### Tuning the density of Ga2In2TeSe3 (P3m1) by adjusting the biaxial strain in the (0001) plane

For Ga2In2TeSe3 (P3m1), the aim is a density of 5.46 g/cm³ within 0.01 g/cm³. The biaxial strain in the (0001) plane is varied, and each setting is calculated with r2SCAN+D3(BJ) in VASP. The available settings for this search are -2.4, -1.6, -0.8 and 0 %, so the answer has to be taken from these alone.

A first calculation at 0 % gives a value of 5.33 g/cm³. Because stretching a crystal usually lowers its density, a result that is too low tells us which side of the range to try next. We therefore choose -1.6 % and obtain 5.46 g/cm³. Since this matches the target of 5.46 g/cm³ within the tolerance, no further runs are needed.